Finding the pressure at which HfTiPb2O6 (P4/mmm) reaches a target lattice parameter a

The task is to find the pressure at which HfTiPb2O6 (P4/mmm) has a lattice parameter a of 4.086 Å, to within 0.003 Å. Calculations with SevenNet-0, performed in SevenNet 0.13.0, provide the answer. Runs are available at 0, 3, 6 and 9 GPa and at no other settings.

The run at 9 GPa serves as a starting point and gives 4.020 Å. Because the current value is too low and pressure usually shortens the lattice parameters, the setting is moved accordingly. The run at 3 GPa gives 4.062 Å. A linear estimate from the last two runs places the target near -0.4 GPa. We therefore run at 0 GPa, the closest setting available, and obtain 4.086 Å. The result falls within the tolerance, and the search stops after three runs.